Calculations with PBEsol in VASP locate the pressure that brings the mean nearest-neighbour distance of Rh (fcc) to 2.673 Å, within 0.002 Å. Results are available solely for 0, 3, 6 and 12 GPa.

A first calculation at 6 GPa yields 2.655 Å. It is known that pressure usually brings the atoms closer together. As the value obtained so far is too low, 3 GPa is chosen next and yields 2.664 Å.

By a straight line through the two latest runs, the target lies at about 0.0 GPa, so 0 GPa is next, giving 2.673 Å. The target of 2.673 Å is thus met within the tolerance.